At which biaxial strain in the (10-10) plane does the volume per atom of GeSb2Te4 (R-3m) reach 28.98 Å³, within 0.02 Å³? Calculations with PBEsol in VASP answer this. The possible settings are 0, +0.5, +1 and +1.5 %, and no others.

At 0 %, the starting value is 28.87 Å³. Because stretching a crystal usually gives it more volume, a result that is too low points to +0.5 %. That run gives 28.97 Å³. That is within tolerance, so no further run is needed. The search took two runs.